# Tuning the minimum optical phonon frequency of MgSiO3 (R-3) by strain along [0001] under uniaxial stress

Question: at which strain along [0001] under uniaxial stress does the minimum optical phonon frequency of MgSiO3 (R-3) reach 272.6 cm⁻¹, within 1.0 cm⁻¹? Calculations with PBEsol in the unnamed plane-wave code answer it. The set of possible settings is fixed. It consists of -2, -1, 0, +1 and +2 %.

The first run is at 0 %. It gives 279.4 cm⁻¹. This is too high. One run does not show the direction. A second run at -1 % gives 285.9 cm⁻¹. The last two runs define a straight line. It hits the target near +1.0 %. The run at +1 %, the nearest setting, gives 272.3 cm⁻¹. The tolerance is met. The search stops here.